In this exercise we look for the biaxial strain in the (0001) plane at which TaNbCo4 (R-3m) has a maximum atomic spin moment of 0.770 μB, within 0.030 μB. The calculations are done with AM05 in SIESTA 5.4.2. The crystal structures used here had been relaxed beforehand with another method, PBEsol. We are restricted to the settings 0, +1.5, +3 and +4.5 %, and no other runs can be performed.

Starting at 0 %, we find 0.125 μB. The value from the first run, made at an extreme setting, is too low. Because no setting lies further out on that side, the search must turn toward the others, and the next run, with +3 %, gives 0.517 μB. If the last two results are joined by a straight line, the target falls at about +4.9 %. We calculate at +4.5 %, the available setting nearest to it, and get 0.754 μB. The result is within the tolerance of the target, so we stop here, having made three runs.

All of the runs described above appear in the following table, kept in their original order.

| strain (%) | max. spin moment of an atom (μB) |
|---|---|
| 0 | 0.125 |
| 3 | 0.517 |
| 4.5 | 0.754 |